# Finding the pressure that gives ZrTi2Pb3O9 (Cmmm) a set mean nearest-neighbour distance

We calculate the mean nearest-neighbour distance of ZrTi2Pb3O9 (Cmmm) with MACE-MPA-0 in MACE at several values of the pressure until it equals 2.1020 Å within 0.0008 Å. Runs are possible only at 0, 2, 4, 6 and 8 GPa.

At 0 GPa: 2.1081 Å. Because pressure usually brings the atoms closer together, a value that is too high calls for 2 GPa. Result: 2.1042 Å. The last two runs, joined by a straight line, point to about 3.1 GPa. At 4 GPa, the closest available, the result is 2.1002 Å. The search ends without a match. The results for 2 GPa and 4 GPa enclose 2.1020 Å, yet both miss the tolerance, 4 GPa being closer with 2.1002 Å. A straight line gives about 3.1 GPa.